### Finding the biaxial strain in the (0001) plane at which ZnTe (P6_3mc) reaches a target minimum direct gap

Target: a minimum direct gap of 1.241 eV for ZnTe (P6_3mc), within 0.008 eV. Setting to vary: biaxial strain in the (0001) plane. Each value is calculated with PBEsol in VASP 6.6.1. The setting is limited to a fixed set. It can take -2, -1, 0, +1 and +2 %, and nothing in between.

We start at -2 %. The result is 1.268 eV. The first run used the setting at one end of the range, and its value came out too high. Only settings on one side remain, so -1 % is next. It gives 1.266 eV. Not far enough yet. The next run goes on to 0 %. It gives 1.245 eV. That is close enough to 1.241 eV. We stop here.